The aim is to find the biaxial strain in the (111) plane at which LuAu (CsCl type) has a density of 14.547 g/cm³, to within 0.030 g/cm³. Runs are made with r2SCAN in VASP. Possible runs are restricted to the settings -3, -2, -1 and 0 %.

Starting at -2 %, the value comes out as 14.598 g/cm³.

Current value: too high. Because stretching a crystal usually lowers its density, the search moves toward 0 %. Result: 14.302 g/cm³.

Since the results at -2 % and 0 % bracket the target, we try -1 %, which lies in between, and get 14.458 g/cm³.

No available setting meets the tolerance. The target 14.547 g/cm³ falls between the results of the neighbouring settings -2 % and -1 %. Of these, -2 % comes closest, at 14.598 g/cm³. Drawing a straight line between the two results, the target would be reached at about -1.6 %.